Search for the thickness of a film with (0001) faces that gives SiO2 (P3_221) a target band gap

At which thickness of a film with (0001) faces does SiO2 (P3_221) have a band gap of 6.43 eV? A deviation of up to 0.01 eV is accepted. The search uses r2SCAN0+D4 calculations run in the unnamed code. The geometries come from a prior relaxation with PBEsol. The set of accessible settings is limited to 5.4, 9.1, 12.7 and 16.3 Å.

The search starts at 12.7 Å. The result is 6.66 eV. The value is too high. A single run cannot show the direction. So a second run is made at 5.4 Å, giving 6.43 eV. The tolerance is met. The search concludes with two runs in total.